Runs with PET-MAD-S 1.6 in UPET are used to locate the share of Ga replaced by Al at which the Debye temperature of Ga5P4N (Imm2) equals 611 K, within 8 K. Available settings for the runs: 0, 20, 60, 80 and 100 %. No other values can be run.

At 60 % the first run gives 528 K. Result too low, direction unknown from one point. Run at 100 % gives 608 K. That meets the target 611 K within tolerance. Search stopped after two runs.